For TiAl (P4/mmm), we look for the uniaxial strain along z that gives a volume per atom of 15.46 Å³, accepting a deviation of 0.03 Å³. The runs are done with the unnamed code at the PBEsol level. The runs can only be carried out at the following settings: -3, -2.5, -2, -1.5, -1, -0.5, 0, +0.5, +1, +1.5, +2, +2.5 and +3 %.

We start at 0 % and obtain 15.79 Å³.

Known from physics: stretching a crystal usually gives it more volume. With the current value too high, the search moves to -1 % and obtains 15.63 Å³.

A straight line through the two latest points gives about -2.06 %. We run the nearest available setting, -2 %, and get 15.47 Å³.

The target is reached within the tolerance after three runs, and the search is complete.